At what biaxial strain in the (100) plane does Mg5Zn2O7 (C2/m) attain a volume per atom of 9.41 Å³, to within 0.03 Å³? Calculations with rigid-ion Morse in LAMMPS 22 Jul 2025 are used to answer this. Within this study, a crystal can be evaluated at -1.5, 0, +1.5 and +3 % only.

The initial setting is +1.5 %. This gives 9.58 Å³.

The result up to this point is too high. Given that stretching a crystal usually gives it more volume, the setting 0 % is examined next. It gives 9.39 Å³. The run at 0 % gives 9.39 Å³, which lies within the tolerance. The search thus ends after two runs.